A search over biaxial strain in the (0001) plane for the wanted mean nearest-neighbour distance of BN (P-6m2)

Here is the question. At which biaxial strain in the (0001) plane does the mean nearest-neighbour distance of BN (P-6m2) reach 1.45 Å, within 0.01 Å? We answer it with rev-vdW-DF2 calculations in VASP. There are runs at -3, -1.5, 0, +1.5 and +3 %. Those are the only settings we can use.

First try: -3 %. That gives 1.41 Å. Right now we are too low. From physics, stretching a crystal usually moves its atoms apart. So the next run should use -1.5 %. That run gives 1.43 Å. Use the last two points for a linear estimate. That gives about 0.0 %. The available setting nearest to it is 0 %, with 1.45 Å. That result falls inside the tolerance. The search ends here, with three runs in total.

Every run described above is in the next table. The rows follow the order of the runs.

| strain (%) | mean nearest-neighbour distance (Å) |
|---|---|
| -3 | 1.41 |
| -1.5 | 1.43 |
| 0 | 1.45 |